# Search over pressure for a chosen volume per atom of TaAlGe2O6 (Fm-3m)

This entry records a search over pressure for TaAlGe2O6 (Fm-3m). The target is a volume per atom of 10.746 Å³, within 0.020 Å³, and each run is an LDA calculation in VASP 6.6.1. The available runs cover 0, 2.5, 5 and 7.5 GPa and nothing in between.

Starting at 7.5 GPa, I obtain 10.620 Å³.
At this point the value was too low, and it is known that pressure lowers the volume per atom. Following that, I tried 5 GPa, which gave 10.733 Å³.
That is within the tolerance, so I ended the search here after two runs.